Finding the biaxial strain in the (0001) plane at which GaSe (R3m) reaches a target volume per atom

We sought the biaxial strain in the (0001) plane at which the volume per atom of GaSe (R3m) reaches 24.275 Å³, within 0.040 Å³, using PBE+D3(BJ) calculations in GPAW 26.7.0. Within this study, runs can be made at -0.75, 0, +0.75 and +1.5 % and at no other setting.

We started at +1.5 %, which gives 25.019 Å³.

At this stage the result was too high. It is known that stretching a crystal usually gives it more volume, so 0 % was chosen next, giving 24.536 Å³.

At -0.75 %, the setting closest to the linear estimate of -0.81 %, the result is 24.288 Å³.

Since this result is within the tolerance, no further runs were needed. In total, the search took three runs.